# Search among crystals that contain titanium for a target minimum direct gap

Among 12 crystals that contain titanium, one with a minimum direct gap of 1.971 eV is sought. The tolerance is 0.080 eV. Candidates are calculated one after another with PBEsol in VASP 6.6.1.

The formation energy of each candidate is known from earlier calculations. The table lists these values.

| candidate | formation energy (eV/atom) |
|---|---|
| BaTiSO2 (Pmm2) | -2.584 |
| TiSiSn2O8 (P-1) | -2.307 |
| TiInAu (half-Heusler) | -0.319 |
| HfTiGe2O8 (Pmm2) | -2.397 |
| BaTiSnPbO6 (I-4) | -2.375 |
| ZrTiSnPbO6 (Imm2) | -2.467 |
| Na8Ti3SnO12 (C2) | -2.309 |
| ZrHf2TiO8 (P-42m) | -3.498 |
| Mg3Ti2O7 (Cmc2_1) | -2.972 |
| TiO2 (P6_3/mmc) | -3.048 |
| Y2HfTiO7 (Cm) | -3.516 |
| ZrTi2O6 (Immm) | -3.089 |

The choice of candidates is guided by earlier results. For crystals that contain titanium, those with a higher formation energy mostly have a smaller minimum direct gap.

A first calculation for HfTiGe2O8 yields a minimum direct gap of 2.231 eV.

Too high a value calls for a higher formation energy. The next candidate is Na8Ti3SnO12, at -2.309 eV/atom. The result is 2.960 eV.

For Na8Ti3SnO12, the value went the wrong way. The formation energy alone does not decide the outcome. The search continues. As the result was too high, TiSiSn2O8 followed, with a higher formation energy of -2.307 eV/atom. It gave 1.995 eV.

The result matches the target of 1.971 eV within the tolerance. The search ends with this crystal.